It is asked which of 13 crystals that contain sulfur has a band gap of 2.4 eV, within 0.1 eV. The band gap is calculated with AM05 in ABINIT for one candidate at a time. Prior to these calculations, the structures had been relaxed with PBE.

The following table gives the mean atomic mass of the candidates, which is available before any calculation is made.

```
candidate    structure  mean atomic mass (u)
Pb2SeS             R3m                   131
Ti4SN4O             Cm                    30
Pb2TeS            P3m1                   144
Mg2ZnTe2S         P3m1                    67
ZnS        zinc blende                    49
AgMo6S8            R-3                    63
Ti2SN2          Cmc2_1                    31
TiSnS4           I-4m2                    49
Li5CuSO2        P4/mmm                    18
Mg2TeS            P3m1                    52
MgZn3S4           Pmm2                    44
Hg2TeS            P3m1                   140
Zn2SO            P-4m2                    45
```

Among crystals that contain sulfur, earlier results indicate that the band gap is mostly smaller where the mean atomic mass is higher. The candidates are selected with this in mind.

As the first candidate, Mg2ZnTe2S is taken. Its band gap comes out as 0.6 eV.

A crystal with a lower mean atomic mass is needed because the last value is too low. The choice falls on Li5CuSO2 (mean atomic mass 18 u), which gives 2.4 eV.

This crystal meets the target of 2.4 eV within the tolerance and is thus the one that was sought. The search required two runs.